### Controlling the strain normal to the plane of Zn2GaCuTe4 (I-42m) through the biaxial strain in the (100) plane

Calculations with PBEsol in the unnamed plane-wave code were used to establish the biaxial strain in the (100) plane at which Zn2GaCuTe4 (I-42m) attained a strain normal to the plane of -1.7 %, with a tolerance of 0.2 %. The grid of settings comprised -1.6, -0.8, +0.8 and +1.6 % only.

The initial setting was -0.8 %, giving 0.9 %.

The value obtained so far was too high. Since a crystal that is stretched in a plane usually gets thinner across it, the next run used +1.6 %, which gave -1.8 %.

This agreed with the target of -1.7 % within the tolerance, and no more runs were needed after two runs.